Target: maximum zone-centre phonon frequency without LO shift of 136.0 cm⁻¹, within 10.0 cm⁻¹, among 10 crystals of space group P4/mmm. Method PBEsol, program VASP 6.6.1, one candidate per run.

Values of mean nearest-neighbour distance for the candidates are known from earlier calculations and are given in the following table.

| candidate | mean nearest-neighbour distance (Å) |
|---|---|
| ScTaSn2O6 | 2.1285 |
| VPbNO2 | 2.0755 |
| TaRhRu2 | 2.7143 |
| Zr2NiPd | 2.7797 |
| Co2NiRu | 2.4687 |
| Ti3AlRu2 | 2.6387 |
| CoNiSi2 | 2.3931 |
| K2IBr | 3.4060 |
| K2PtBr4 | 2.7030 |
| PdIrSi2 | 2.5928 |

In earlier results for crystals of space group P4/mmm, the maximum zone-centre phonon frequency without LO shift is mostly lower where the mean nearest-neighbour distance is larger. This was taken as a guide for the search among crystals of space group P4/mmm. For Ti3AlRu2, taken first, the maximum zone-centre phonon frequency without LO shift is found to be 354.4 cm⁻¹. The value exceeds the target. A larger mean nearest-neighbour distance is chosen, that of Zr2NiPd (2.7797 Å), giving 207.9 cm⁻¹. To bring the value down, K2IBr is calculated (mean nearest-neighbour distance 3.4060 Å, larger): 132.4 cm⁻¹. This result meets the target of 136.0 cm⁻¹, so the crystal sought has been found, after three runs.